Searching among crystals of space group R3m for a particular longitudinal speed of sound

Using MACE-MPA-0 in MACE 0.3.16, I searched 12 crystals of space group R3m for a longitudinal speed of sound of 2.76 km/s, within 0.20 km/s, one calculation at a time. I started from the known mean atomic mass of each candidate:

| candidate | mean atomic mass (u) |
|---|---|
| Mg2Zn2CdS5 | 45.2 |
| HfTa2NbC4 | 85.2 |
| AlInSbN | 69.4 |
| Ga7As3P4 | 59.8 |
| Ti2TaNbCo8 | 70.1 |
| Ta2Nb2VC5 | 65.9 |
| Ti4VCN4 | 31.0 |
| EuTlSeS | 116.8 |
| CaSiGe | 46.9 |
| Fe2Co2Pt | 84.9 |
| Sc3In2N5 | 43.5 |
| Ti2NbVN4 | 37.0 |

To pick the next candidate, I leaned on a pattern seen in earlier results for crystals of space group R3m: where the mean atomic mass is higher, the longitudinal speed of sound is mostly lower.

The search opens with CaSiGe, whose longitudinal speed of sound turns out to be 5.90 km/s. The result is above the target, so I picked Fe2Co2Pt, whose mean atomic mass is higher at 84.9 u. It gives 4.98 km/s. The value is too high, so the next candidate has a higher mean atomic mass: EuTlSeS, at 116.8 u, giving 2.70 km/s. With this, the search is over: this crystal is the one I was after.